We have 10 crystals of space group R-3m that contain iodine and want one whose mean nearest-neighbour distance is 3.2807 Å, give or take 0.0400 Å. The mean nearest-neighbour distance is calculated with GPAW 26.7.0 at the PBEsol level, one crystal at a time. The following table gives the mean atomic mass of each candidate. These values are already known.

```json
[
  {"candidate": "CsICl2", "mean atomic mass (u)": 82.7},
  {"candidate": "CsIF2", "mean atomic mass (u)": 74.5},
  {"candidate": "Ba2PI", "mean atomic mass (u)": 108.1},
  {"candidate": "KNaI2", "mean atomic mass (u)": 79.0},
  {"candidate": "KIF2", "mean atomic mass (u)": 51.0},
  {"candidate": "NaCuI2", "mean atomic mass (u)": 85.1},
  {"candidate": "InCuI4", "mean atomic mass (u)": 114.3},
  {"candidate": "RbIF2", "mean atomic mass (u)": 62.6},
  {"candidate": "NaIF2", "mean atomic mass (u)": 47.0},
  {"candidate": "Ca2AsI", "mean atomic mass (u)": 70.5}
]
```

Among crystals of space group R-3m that contain iodine, a higher mean atomic mass has mostly gone with a larger mean nearest-neighbour distance in earlier results, and this helps us decide what to try next.

We start with CsICl2, whose mean nearest-neighbour distance comes out as 2.8133 Å. We are below the target, so we go to Ba2PI, whose mean atomic mass is higher at 108.1 u. This gives 3.2923 Å. This is within the tolerance, so this crystal is the one we were looking for.